# Which of the crystals that contain magnesium has the wanted mean nearest-neighbour distance?

We looked for a crystal among 12 crystals that contain magnesium whose mean nearest-neighbour distance is 3.348 Å, with a tolerance of 0.040 Å. Each candidate was calculated in turn with PET-MAD-S 1.6 in UPET. The table below lists the mean atomic mass of each candidate, which we already know.

| candidate | structure | mean atomic mass (u) |
|---|---|---|
| MgGeP2 | P3m1 | 40 |
| SrCaMg4 | P6_3mc | 37 |
| MgAlSe2I | P2/m | 67 |
| Ba6MgSc | P-6m2 | 112 |
| MgSnSeS | R3m | 64 |
| Mg3BiAs2P | P-6m2 | 66 |
| Mg2ZnSeS2 | Cm | 43 |
| Mg3Zn5Te8 | Cm | 89 |
| LuMg | WC type | 100 |
| Mg4Te2SeS | Pm | 58 |
| MgHfO3 | cubic perovskite | 50 |
| Mg3Bi2 | P-3m1 | 98 |

Earlier results for crystals that contain magnesium show that those with a higher mean atomic mass mostly have a larger mean nearest-neighbour distance. We used this to guide which candidate to try.

We started with MgHfO3, which gives 2.194 Å.

Since this is too low, the next candidate should have a higher mean atomic mass. We chose LuMg (100 u) and got 3.321 Å.

Since this is within the tolerance of the target, we can stop here.